Among 8 crystals of space group R-3m that contain nitrogen, we look for a minimum direct gap of 1.76 eV. Anything within 0.02 eV will do. The minimum direct gap comes from LDA calculations in SIESTA 5.4.2, done for one candidate after another. Before these calculations, each structure was relaxed with PBE. Below is the known mean atomic mass of each candidate.

| candidate | mean atomic mass (u) |
|---|---|
| ScAlN2 | 24.99 |
| MgAl2N2 | 21.26 |
| Sc3InN4 | 38.21 |
| Y3AlN4 | 43.72 |
| ZrRuN2 | 55.08 |
| Y2Sc2Al3N7 | 31.91 |
| Y3GaN4 | 49.06 |
| Sc3Ga2N5 | 34.43 |

Among crystals of space group R-3m that contain nitrogen, a higher mean atomic mass mostly goes with a smaller minimum direct gap. This guides our choice.

We begin with Y2Sc2Al3N7. Its calculated minimum direct gap is 1.21 eV. Since the value is too low, a crystal with a lower mean atomic mass is chosen next. This is MgAl2N2, with 21.26 u, and it gives 1.76 eV. So this is the crystal that matches the target of 1.76 eV. The search ends.